Screening crystals that contain aluminium by band gap

Among 13 crystals that contain aluminium, the search looks for a band gap of 9.5 eV, within 0.2 eV. Each candidate receives its own calculation with HSE06@PBE in GPAW. The calculations use crystal structures relaxed beforehand with another method, r2SCAN. Below, the table shows the mean atomic mass of each candidate, available beforehand.

| candidate | mean atomic mass (u) |
|---|---|
| AlGa4As5 (Imm2) | 68.05 |
| AlGa3O6 (R3) | 33.21 |
| Al4Ga2As3P3 (Pm) | 47.09 |
| AlInSbAs (Pmm2) | 84.62 |
| Ba2NbAlO6 (P4/mmm) | 49.05 |
| Al2Ga3InAs6 (Cm) | 68.96 |
| GaAlAs2 (P-4m2) | 61.64 |
| AlGaBAs3 (P3m1) | 55.38 |
| AlGaCdTe2S2 (C2) | 75.49 |
| KZr2AlO6 (Amm2) | 34.45 |
| RbAlF4 (P4/mbm) | 31.41 |
| NbAlPb2O6 (Amm2) | 63.03 |
| Al2Ga4As5P (P1) | 61.54 |

Among crystals that contain aluminium, a higher mean atomic mass mostly goes with a smaller band gap, according to earlier results. The search uses this to choose candidates.

A calculation for NbAlPb2O6, the first candidate, gives a band gap of 3.0 eV.

Since the value lies below the target, the search picks RbAlF4, whose mean atomic mass of 31.41 u is lower. It gives 9.5 eV.

This crystal is the one the search looks for, so the search stops here.